Search of crystals of space group P3m1 for a target mean nearest-neighbour distance

Among 13 crystals of space group P3m1, one with a mean nearest-neighbour distance of 2.18 Å, within 0.03 Å, is sought. Calculations use PBEsol in the unnamed code, one candidate per run.

The candidates and their known mean atomic mass values are as follows.

```
candidate,mean atomic mass (u)
Mg2ZnCdSe4,67.79
ZnCd2HgO4,69.35
Pb2SeS,131.36
ZrTiNbN3,45.67
TaNbMoP3,77.12
Sc3GaAs4,63.03
ZrMoC2,52.80
CoCuAg,76.78
Zn5CuO6,40.54
AlGa2As2N,55.05
FeCo3Si2,48.14
NaLiTeSe,59.13
GaAuPdSn,122.96
```

Guide for crystals of space group P3m1: a higher mean atomic mass mostly means a larger mean nearest-neighbour distance, according to earlier results. Starting with TaNbMoP3, the calculated mean nearest-neighbour distance is 2.48 Å. To bring the value down, a crystal with a lower mean atomic mass is taken: FeCo3Si2, at 48.14 u. Its result is 2.33 Å. The last value is too high. Moving to a lower mean atomic mass, the next candidate is Zn5CuO6, with 40.54 u. It gives 1.96 Å. From a straight line through the two latest results, the target corresponds to a mean atomic mass of about 45.06 u. The next candidate is ZrTiNbN3, at 45.67 u, with a result of 2.17 Å. The target of 2.18 Å is met by this crystal, and the search stops here.